### Worked exercise: searching films with (110) faces for a given electron affinity

Problem: among 9 films with (110) faces, find one with an electron affinity within 0.1 eV of 4.7 eV. Method: HSE06@PBE, in GPAW, calculating one candidate after another. A relaxation with PBE preceded these calculations and provided the crystal structures.

We start from known values. The band gap of each candidate has been calculated before, and the table shows the results.

| candidate | crystal structure | film | band gap (eV) |
|---|---|---|---|
| ZnGeP2(110) | I-42d | 5.8 Å | 0.9 |
| GaP(110) | zinc blende | 5.8 Å | 1.1 |
| MgO(110) | zinc blende | 4.9 Å | 4.0 |
| Na2Se(110) | antifluorite | 14.5 Å | 2.8 |
| HfSnS4(110) | Imma | 10.4 Å | 1.9 |
| NaCl(110) | rock salt | 8.1 Å | 5.6 |
| SiS2(110) | I-42d | 14.0 Å | 3.6 |
| RbAu(110) | CsCl type | 11.9 Å | 1.2 |
| SnSeS(110) | Imma | 5.4 Å | 1.7 |

Among films with (110) faces, a larger band gap mostly goes with a smaller electron affinity, according to earlier results. This helps us choose the next candidate.

1. For the first candidate, SiS2(110), we obtain an electron affinity of 3.9 eV.
2. Since the value is too low, we look for a smaller band gap. Na2Se(110), at 2.8 eV, gives 2.5 eV.
3. The value for Na2Se(110) is further from the target than before. This shows that the band gap alone does not fix the result, and the search continues. Since the value is too low, we look for a smaller band gap. ZnGeP2(110), at 0.9 eV, gives 5.0 eV.
4. A straight line through the last two results puts the target at a band gap of about 1.1 eV. Of the remaining crystals, GaP(110) comes nearest (1.1 eV), and it gives 4.7 eV.

Since this crystal meets the target, the search is finished after four runs.